Finding the strain along [1-100] under uniaxial stress that gives Ga3InTe4 (P3m1) a target volume per atom

At which strain along [1-100] under uniaxial stress does the volume per atom of Ga3InTe4 (P3m1) reach 32.99 Å³, within 0.02 Å³? We answer this with rVV10 calculations in the unnamed code. Keep in mind that runs are possible only at -1.5, -0.75, 0, +0.75 and +1.5 %.

The starting run at 0 % comes out at 32.91 Å³. So far the result is too low. We know that stretching a crystal usually gives it more volume, and this tells us which side to move to. The next setting is +1.5 %, and it gives 33.10 Å³.

From the last two runs, a straight line suggests +0.63 %. We take the nearest available setting, +0.75 %, and obtain 32.99 Å³. With this, we are within the tolerance of the target, and no further runs are needed.